Aim: find the pressure at which NaSn2BiO6 (P4mm) has a band gap of 2.061 eV, within 0.020 eV. The runs use r2SCAN in VASP. Runs can only be done at 0, 1.5, 3 and 4.5 GPa. Nothing in between is available.

Starting at 3 GPa, the result is 2.321 eV.

Too high so far. A second run at 0 GPa is needed to see which way to move. Result: 2.055 eV. That is near enough to 2.061 eV. Search finished after two runs.